# Worked solution: matching the mean nearest-neighbour distance of YAlO3 (R-3) by choice of biaxial strain in the (0001) plane

Problem: at which biaxial strain in the (0001) plane does the mean nearest-neighbour distance of YAlO3 (R-3) reach 1.987 Å, within 0.001 Å? I answer this with PET-OMAD-S calculations in UPET. I can only carry out calculations at 0, +0.5, +1 and +1.5 % and at no other setting.

I start at 0 %, which gives 1.968 Å. So far the value is too low. From physics, stretching a crystal usually moves its atoms apart. I therefore continue with +0.5 %, and the result is 1.974 Å. A linear estimate from the last two runs puts the target at about +1.58 %. I use the nearest setting, +1.5 %, and obtain 1.987 Å. This satisfies the tolerance, so no further run is needed.